Aim: among 13 crystals that contain aluminium, find one with a band gap of 2.875 eV, within 0.050 eV. Candidates are calculated one by one with PBE+D3 in CP2K.

Known formation energy per candidate, taken from previous calculations:

```json
[
  {"candidate": "Al2Ga2Sb2AsP", "structure": "Pm", "formation energy (eV/atom)": -0.2688},
  {"candidate": "SrLiAlIn2P4", "structure": "P-42m", "formation energy (eV/atom)": -0.5638},
  {"candidate": "AlIn2AsP2", "structure": "P3m1", "formation energy (eV/atom)": -0.3428},
  {"candidate": "AlIn2Sb2As", "structure": "P3m1", "formation energy (eV/atom)": -0.1692},
  {"candidate": "Al3InSb2AsP", "structure": "Cm", "formation energy (eV/atom)": -0.2713},
  {"candidate": "AlIn5Sb4AsN", "structure": "Pm", "formation energy (eV/atom)": -0.0312},
  {"candidate": "Al2InAs2P", "structure": "Cm", "formation energy (eV/atom)": -0.4515},
  {"candidate": "Al5In3Sb4As2P2", "structure": "Cm", "formation energy (eV/atom)": -0.2521},
  {"candidate": "AlBAsN", "structure": "P-6m2", "formation energy (eV/atom)": -0.1994},
  {"candidate": "Al2GaInO6", "structure": "R3", "formation energy (eV/atom)": -2.3400},
  {"candidate": "Al6AsP5", "structure": "P3m1", "formation energy (eV/atom)": -0.6508},
  {"candidate": "AlIn3SbAs3", "structure": "P3m1", "formation energy (eV/atom)": -0.2091},
  {"candidate": "AlBSb2", "structure": "P3m1", "formation energy (eV/atom)": 0.3086}
]
```

For crystals that contain aluminium, formation energy and band gap have mostly moved in opposite directions in earlier results: a higher formation energy, a smaller band gap. Candidates are picked accordingly.

The first candidate, AlIn2AsP2, gives 0.485 eV.

A lower formation energy should raise the result. Candidate Al2GaInO6 (−2.3400 eV/atom) gives 2.875 eV.

This crystal is the one sought. Search complete.